Density of AlGaInBiSb4 (Aem2) as a function of biaxial strain in the (100) plane

The task: find the biaxial strain in the (100) plane at which the density of AlGaInBiSb4 (Aem2) comes to 5.65 g/cm³, within 0.01 g/cm³. The runs use r2SCAN in VASP 6.6.1. Only a limited set of settings is available. It consists of -3, -2, -1 and 0 %.

The first run, at 0 %, gives 5.51 g/cm³. Our value is too low. Because stretching a crystal usually lowers its density, the search moves toward -2 %. That run gives 5.61 g/cm³. By a straight line through the last two points, the target lies at about -2.8 %. The run at -3 %, the nearest setting, gives 5.64 g/cm³. Close enough. The target of 5.65 g/cm³ is reached, and the search ends after three runs.

The next table collects the runs described above. Their order is the order in which they were made.

```
strain (%)	density (g/cm³)
0	5.51
-2	5.61
-3	5.64
```